This search determines which of 11 crystals that contain selenium reaches a band gap of 4.4 eV within 0.1 eV. The band gap is obtained with PBE0@PBE in GPAW 26.7.0, for one candidate per run. Prior to these calculations, all structures were relaxed with PBEsol. Known values of mean atomic mass for all candidates:

| candidate | structure | mean atomic mass (u) |
|---|---|---|
| KLaSe2 | R-3m | 84 |
| Mg3ZnSe4 | C2/m | 57 |
| KLiSe | P4/nmm | 42 |
| Li2Se | antifluorite | 31 |
| Al2Se3 | R-3c | 58 |
| CaY4CdSe8 | F-43m | 81 |
| ZnIn2Se4 | I-4 | 87 |
| Mg3HgSe4 | P-43m | 74 |
| Zn3Te2Se | I-4m2 | 88 |
| Zn2TeSe | P-4m2 | 84 |
| Mg2Cd4Te5Se | Pmm2 | 101 |

For crystals that contain selenium, earlier results indicate that mean atomic mass and band gap mostly move in opposite directions: a higher mean atomic mass goes with a smaller band gap. This relation is used to select candidates. Run 1, Zn2TeSe: 2.6 eV. To raise the result, KLiSe is chosen, whose mean atomic mass is lower (42 u). Its value is 4.3 eV. The search is complete: the crystal sought has been identified after two runs.